A prescribed minimum optical phonon frequency for GaInP2 (P3m1) and the biaxial strain in the (0001) plane required to reach it

For GaInP2 (P3m1), the biaxial strain in the (0001) plane is sought at which the minimum optical phonon frequency amounts to 27.0 cm⁻¹, with a tolerance of 0.4 cm⁻¹. Calculations with PBE+D3 in CP2K serve to find it. The settings open to calculation are restricted to -1.6, -0.8, 0, +0.8 and +1.6 %.

A first calculation is made at 0 %, giving 24.3 cm⁻¹. This value is too low. Since a single run does not show in which direction to proceed, a second run is made at −0.8 %. It gives 21.5 cm⁻¹. A linear estimate from the last two runs places the target at about +0.77 %. The run is therefore made at +0.8 %, the nearest available setting, and yields 27.2 cm⁻¹. Since this falls within the tolerance, the search is complete, three runs having been made.